Problem: find the thickness of a hydrogen-capped film with (110) faces for which the electron affinity of SiGe (zinc blende) is 3.04 eV, within 0.04 eV. Method: calculations with HSE06@PBE, carried out in GPAW. The crystal structures were relaxed beforehand with PBEsol. Keep in mind that the crystal can be computed at 3.9, 7.9, 11.8 and 15.7 Å only.

We start at 3.9 Å. The result is 2.50 eV. Next comes 7.9 Å, which gives 3.06 eV. It is chosen because the first run, made at the extreme setting, gave a value that was too low, so only settings on the opposite side are left to try. This meets the target of 3.04 eV within the tolerance, and the search ends.